# Finding a crystal with a set effective hole mass among crystals of four elements

Search over 11 crystals of four elements for an effective hole mass of 0.563 mₑ, to within 0.060 mₑ. Calculations: WC in SIESTA, one crystal at a time.

Previously calculated minimum direct gap per candidate:

| candidate | minimum direct gap (eV) |
|---|---|
| Mg2Ag2CS (P4mm) | 0.34 |
| KLaZr2O6 (Amm2) | 3.27 |
| MgZn2CdS4 (P3m1) | 1.72 |
| Zr2HfPb3O9 (Pm) | 2.69 |
| KYHf2S6 (Amm2) | 1.22 |
| Al4In2As3P3 (Cm) | 1.52 |
| MgZn2SeS2 (I-4m2) | 2.04 |
| AlCdS2Cl (P2/m) | 1.60 |
| SrLaGaO4 (I4mm) | 3.52 |
| SrTi2PbO6 (P4mm) | 2.34 |
| Rb2LiLuCl6 (R-3m) | 5.07 |

Within crystals of four elements, earlier results suggest that a larger minimum direct gap mostly means a larger effective hole mass. Candidates picked with that in mind.

For Rb2LiLuCl6, taken first, the calculated effective hole mass is 1.652 mₑ. Since the last result is too high, tried Zr2HfPb3O9 (a smaller minimum direct gap, 2.69 eV) and got 0.551 mₑ. This crystal meets the target of 0.563 mₑ. Search ended after two runs.